**Adjusting biaxial strain in the (11-20) plane to reach a target effective electron mass in BiFeO3 (R3c)**

This search looks for the biaxial strain in the (11-20) plane that brings the effective electron mass of BiFeO3 (R3c) to 3.32 mₑ within 0.09 mₑ. All runs use r2SCAN in the unnamed plane-wave code. The available settings are -2, -1, 0, +1 and +2 %, and runs at settings in between are not possible.

Starting at −2 %, the calculation gives 2.94 mₑ.

Too low at the extreme setting means the remaining settings are all on one side. The next run uses −1 % and returns 3.32 mₑ.

This lies within the tolerance, so the search ends here.